Finding the pressure that gives La2Al6AuPt (Cm) the wanted volume per atom

We're searching for the pressure that gives La2Al6AuPt (Cm) a volume per atom of 20.08 Å³, plus or minus 0.04 Å³, by running PBE in SIESTA 5.4.2 at several settings. We can only run the calculation at a fixed set of settings, namely 0, 1, 2 and 4 GPa.

Starting at 0 GPa, the result is 20.94 Å³. The current value is too high. It is known that pressure lowers the volume per atom. Following that, the next setting is 2 GPa, with a result of 20.49 Å³. Using a straight line through the two latest runs, we'd expect the target at about 3.8 GPa. We run the nearest setting, 4 GPa, and get 20.08 Å³. This is close enough to the target of 20.08 Å³, and we can stop.

Putting it all together, this table shows each run in the sequence we did them.

```
pressure (GPa),volume per atom (Å³)
0,20.94
2,20.49
4,20.08
```